We search for the share of Sc replaced by Y that sets the volume per atom of Sc2O3 (Pnma) to 13.15 Å³ within 0.05 Å³. Each run uses MACE-MPA-0 in MACE. Calculations are available only at 0, 25, 50, 87.5 and 100 %.

Our first run uses 0 % and returns 10.67 Å³. The opening run, at an extreme setting, returns too low a value. This leaves settings on one side only. With 25 %, the result is 11.55 Å³. Fitting a straight line to the last two points gives roughly 70 %. The nearest setting we can use is 87.5 %. It returns 13.05 Å³. We are moving in the right direction. The step was too small, so we try 100 %. The result is 13.18 Å³. The target, 13.15 Å³, is thus met within the tolerance. In total the search took four runs.

All runs are listed below in the order in which they were made.

```
share replaced (%)  volume per atom (Å³)
0                                  10.67
25                                 11.55
87.5                               13.05
100                                13.18
```